# Searching crystals that contain aluminium for a target Young's modulus

Among 11 crystals that contain aluminium, one is sought whose Young's modulus is 223 GPa within 7 GPa. Calculations with PBEsol in the unnamed plane-wave code are run on one candidate after another. From earlier calculations, we already know the formation energy of every candidate. The table lists them.

| candidate | structure | formation energy (eV/atom) |
|---|---|---|
| Al4CuRh5 | P4/mmm | -0.88 |
| Sc2AlGa3As6 | P31m | -0.43 |
| AlWN2 | P3m1 | -0.70 |
| TaAlCoIr | P4mm | -0.60 |
| AlInO3 | R3 | -2.23 |
| Al4RuOs | P2_1/c | -0.51 |
| Al3AsPN | P3m1 | -0.48 |
| TiAl2Ag | I-4m2 | -0.19 |
| TaAl2Ru | I-4m2 | -0.32 |
| TiTaAl5W | P4/mmm | -0.22 |
| ZrTaAl2 | P4/mmm | -0.32 |

Earlier results for crystals that contain aluminium show that those with a higher formation energy mostly have a lower Young's modulus. We use this to choose the next candidate.

Candidate one is Al3AsPN, which gives 103 GPa. That is below the target. A crystal with a lower formation energy should help, so Al4CuRh5 (-0.88 eV/atom) is next, giving 276 GPa. By a linear estimate, the target needs a formation energy of about -0.76 eV/atom. Among the remaining crystals, AlWN2 is closest at -0.70 eV/atom. Its result is 272 GPa. Since the result is too high, we turn to Al4RuOs, which has a higher formation energy (-0.51 eV/atom). It gives 227 GPa. Found it after four runs. The search ends.